### Matching a wanted c-axis thermal expansion coefficient at 300 K within a set of crystals of space group P-4m2

The question was which of 10 crystals of space group P-4m2 had a c-axis thermal expansion coefficient at 300 K of 7.26 ×10⁻⁶/K, within 0.40 ×10⁻⁶/K. The c-axis thermal expansion coefficient at 300 K was calculated with PET-OMAD-S in UPET 0.3.1, one candidate at a time. The bulk modulus of each candidate was known from earlier calculations and is listed in the following table.

| candidate | bulk modulus (GPa) |
|---|---|
| GaBSb2 | 69.24 |
| SiGe2Sn | 59.79 |
| ZnBeS2 | 84.03 |
| B2PN | 223.43 |
| SiGe3 | 70.04 |
| AlBAs2 | 90.91 |
| GeSiC2 | 195.29 |
| InBN2 | 213.39 |
| B2AsN | 195.58 |
| Si3Ge | 82.29 |

Previous results had indicated that, among crystals of space group P-4m2, a higher bulk modulus usually meant a smaller c-axis thermal expansion coefficient at 300 K, and candidates were chosen with this in view.

1. The first crystal calculated was SiGe2Sn. Its c-axis thermal expansion coefficient at 300 K came out at 20.76 ×10⁻⁶/K.
2. The result exceeded the target, and a candidate with a higher bulk modulus was chosen, B2AsN at 195.58 GPa. This gave -8.19 ×10⁻⁶/K.
3. As the value was below the target, GaBSb2 was calculated next, having a lower bulk modulus, 69.24 GPa. It gave 5.39 ×10⁻⁶/K.

At this stage the search was ended, having found no crystal that met the requirement. The guiding rule, applied to the results so far, called for a bulk modulus between 59.79 GPa and 69.24 GPa. The untried candidates were examined and none lay within those bounds. GaBSb2 had given the nearest result, with 5.39 ×10⁻⁶/K.